Using VASP and mBJ, we sought the strain along [100] under uniaxial stress at which the band gap of YScIn2N4 (Pmm2) comes to 2.15 eV, with a tolerance of 0.01 eV. Structures were relaxed beforehand with PBE. The calculations are limited to -0.8, 0, +0.8 and +1.6 %.

The first run, at 0 %, gives 2.25 eV.

The value is too high. With only one point, the direction is unclear, so we try -0.8 %, which gives 2.27 eV.

The last step went the wrong way, so the next run is at +0.8 %, on the other side. It gives 2.20 eV.

From a straight line through the last two runs, the estimate is +1.94 %. The run at +1.6 %, nearest to it, gives 2.15 eV.

That matches 2.15 eV within tolerance, so the search stops here, after four runs.

Every run, listed in the order it was made:

| strain (%) | band gap (eV) |
|---|---|
| 0 | 2.25 |
| -0.8 | 2.27 |
| 0.8 | 2.20 |
| 1.6 | 2.15 |